**A crystal with the wanted Young's modulus, picked from crystals of space group P-3m1**

We want a crystal with a Young's modulus of 99.9 GPa, within 10.0 GPa, from a list of 11 crystals of space group P-3m1. Method: MACE-MPA-0, program: MACE, one candidate per run.

Each candidate's volume per atom is known from previous calculations and listed below.

| candidate | volume per atom (Å³) |
|---|---|
| AlAu2BiO4 | 14.6 |
| LuY2N3 | 14.4 |
| Ba2SrTi3O9 | 12.8 |
| Ga2InBiO6 | 12.9 |
| TiTa2Ru3 | 15.4 |
| TaAlN2 | 9.8 |
| LaCeCu2Sn2 | 24.4 |
| AlIr2Si2 | 15.1 |
| Ta2NbC3 | 11.3 |
| TiAl3Pt2 | 15.6 |
| Co5Cu | 11.1 |

For crystals of space group P-3m1, past results show volume per atom and Young's modulus mostly moving in opposite directions: a larger volume per atom, a lower Young's modulus. That steers the search. Run 1 is TaAlN2, and the Young's modulus comes out as 381.3 GPa. Since the value exceeds the target, the next candidate is TiAl3Pt2, whose volume per atom is larger at 15.6 Å³. Its result is 101.2 GPa. That matches 99.9 GPa within the tolerance, so this is our crystal.